The question is which share of Te replaced by Se brings the mean nearest-neighbour distance of Te (P3_121) to 2.454 Å within 0.020 Å. I calculate this with PBEsol in VASP. My calculations cover 0, 16.7, 66.7, 83.3 and 100 % and nothing else.

The first run, at 66.7 %, gives 2.559 Å.

As the value is too high and one run leaves the direction open, my second run is at 83.3 %, with 2.488 Å.

The last step helped but not enough, so I go on to 100 %, which gives 2.443 Å.

This is within the tolerance, so I stopped after three runs.

Exactly 2.454 Å would correspond to about 95.9 %, interpolated between the runs.